## Adjusting the strain along [001] under uniaxial stress to reach a target density in LaMnGe (P4/nmm)

For LaMnGe (P4/nmm), the aim was to find the strain along [001] under uniaxial stress at which the density reaches 7.16 g/cm³, to within 0.01 g/cm³. The calculations were made with PBEsol in the unnamed plane-wave code. The calculations can only be carried out at -2, -1, 0, +1 and +2 %, so the answer is limited to these settings.

The calculation at 0 %, the first of the series, gave 7.22 g/cm³.

It is known that stretching a crystal usually lowers its density. As the value was too high, the next run used +1 %, and the result was 7.19 g/cm³.

On a straight line through the two latest runs, the target falls at about +2.0 %. The run at +2 %, the closest available, gave 7.16 g/cm³.

As this is within the tolerance, no further runs were needed. The search took three runs in total.